This search looks for the biaxial strain in the (10-10) plane that brings the volume per atom of GaIn3O6 (R32) to 12.541 Å³, to within 0.020 Å³, using PET-OMat-S in UPET. Runs are available at 0, +0.75, +1.5 and +2.25 % and at no other settings.

The first run, at +1.5 %, gives 12.653 Å³. It is known that stretching a crystal usually gives it more volume. Since the value found so far is too high, the search shifts accordingly to 0 %, where the result is 12.438 Å³. A linear estimate from the last two runs points to roughly +0.72 %, so the next run uses the nearest available setting, +0.75 %, and yields 12.546 Å³. This is within the tolerance of the target value, so no further runs are needed.